Search over biaxial strain in the (010) plane for a target density in Zn2Ga2Au (Ccc2)

This section determines the biaxial strain in the (010) plane at which Zn2Ga2Au (Ccc2) has a density of 8.68 g/cm³, within 0.01 g/cm³, using PBE in Quantum ESPRESSO. Runs are restricted to -1.5, -1, -0.5 and 0 %, and no intermediate settings can be computed.

The first run, at −1 %, gives 8.63 g/cm³.

So far the value is too low. Since stretching a crystal usually lowers its density, the next setting lies on the side that corrects this, and −1.5 % gives 8.68 g/cm³.

With this, the search is complete after two runs.